Controlling the Grüneisen parameter of TaC (rock salt) through the share of Ta replaced by Ti

A search was made for the share of Ta replaced by Ti at which the Grüneisen parameter of TaC (rock salt) equals 1.935 to within 0.004, using PET-OMAD-S as implemented in UPET. Only the settings 0, 25, 50, 75 and 100 % can be examined, as the runs are restricted to these values.

Starting at 100 %, the calculation gives 1.184. With the first run placed at one end of the range of settings and its result too low, the remaining candidates all lay on one side, and the following run, at 50 %, gave 1.923. Continuing in the same direction, the calculation at 25 % gives 1.933. That result falls within the tolerance, which brought the search to an end.

The following table gathers all of the runs described above, arranged in the order in which they were made.

| share replaced (%) | Grüneisen parameter at 300 K |
|---|---|
| 100 | 1.184 |
| 50 | 1.923 |
| 25 | 1.933 |